Finding a crystal with the right maximum zone-centre phonon frequency without LO shift among crystals that contain nitrogen

Among 13 crystals that contain nitrogen, we are looking for one with a maximum zone-centre phonon frequency without LO shift of 573 cm⁻¹, within 20 cm⁻¹. We compute the maximum zone-centre phonon frequency without LO shift for one crystal after another, using PET-OMAD-S in UPET.

We don't have to calculate the mean atomic mass. It is already known for all candidates:

```
candidate	structure	mean atomic mass (u)
YAlGa2N4	P3m1	38.9
Si3Ge3N8	Cc	29.6
TiNbN	Pmn2_1	51.6
Ca3TlN	Pm-3m	67.7
In5P3N2	Imm2	69.5
Si3GeSn2N8	Pm	36.2
YSc3InN5	Imm2	40.9
BaCaIN	Pmm2	79.6
Ta3VW2N6	Pmm2	87.1
InB5As3N3	Cm	36.3
Hg2Ge2N3Cl3	R3	69.5
ZrHf2NbN4	Cmmm	74.6
YScB2N4	P4/mmm	26.4
```

For crystals that contain nitrogen, earlier results suggest that a higher mean atomic mass mostly goes with a lower maximum zone-centre phonon frequency without LO shift. That tells us which candidate to try.

Our first choice is Si3GeSn2N8, and we get 985 cm⁻¹.

The result exceeds the target, so a higher mean atomic mass is needed. Ca3TlN has 67.7 u and gives 265 cm⁻¹.

From the last two results, a straight line says we need a mean atomic mass of roughly 54.2 u. Among the remaining crystals, TiNbN is nearest with 51.6 u. Its result is 575 cm⁻¹.

So this crystal is the one we wanted, and we are done.